## Finding the pressure at which Sr2Tl2PN (Pmmm) reaches a target lattice parameter b

The aim was to find the pressure that brings the lattice parameter b of Sr2Tl2PN (Pmmm) to 4.9428 Å, within a tolerance of 0.0030 Å, on the basis of PBEsol calculations carried out in VASP 6.6.1. Runs can be carried out only at 0, 0.5, 1 and 2 GPa, with no intermediate settings.

The first run, at 0 GPa, gives 4.9510 Å. It is known that pressure usually shortens the lattice parameters. As the value reached so far is too high, the search moves to the side this points to, where 1 GPa gives 4.9165 Å. Because the target lies between the values found at 0 GPa and 1 GPa, a run at 0.5 GPa, between these settings, followed and gave 4.9335 Å. The target of 4.9428 Å lies between the results for the neighbouring settings 0 GPa and 0.5 GPa, but neither result is within the tolerance. The closer of the two is 0 GPa, with 4.9510 Å, and a straight line between the two results reaches the target at about 0.23 GPa.

Each of the runs mentioned above appears in the table below, which preserves the order of execution.

| pressure (GPa) | b (Å) |
|---|---|
| 0 | 4.9510 |
| 1 | 4.9165 |
| 0.5 | 4.9335 |